Al2GaInN4 (I-42m): adjusting the shear strain between [100] and [001] to obtain a set mean nearest-neighbour distance

For Al2GaInN4 (I-42m), the shear strain between [100] and [001] was varied to bring the mean nearest-neighbour distance to 1.9363 Å, within 0.0008 Å. Each run was a PBE+D3(BJ) calculation in CP2K. We were able to run the calculations at 0, +2.25, +4.5 and +6.75 % and at no other settings.

I started at 0 %, which gave 1.9471 Å. The value from the first run was too high, and that run had been made at one end of the range of settings. This left only settings on one side, and of these +4.5 % was run next, giving 1.9365 Å. The result was within the tolerance, and the search ended here after two runs.